### Locating the pressure that yields a desired lattice parameter c for CsKICl (P4/mmm)

At which pressure does the lattice parameter c of CsKICl (P4/mmm) reach 6.636 Å, within 0.010 Å? We answer this with WC calculations in SIESTA 5.4.2. No setting other than 0, 0.5, 1 and 2 GPa can be sampled.

We start at 0 GPa and obtain 6.858 Å. The value obtained so far is too high. It is known that pressure usually shortens the lattice parameters, so the search moves to 1 GPa and obtains 6.732 Å. The last two results, joined by a straight line, meet the target at roughly 1.76 GPa. At 2 GPa, the nearest setting, the calculation yields 6.632 Å. This lies within the tolerance, and the search ends after three runs.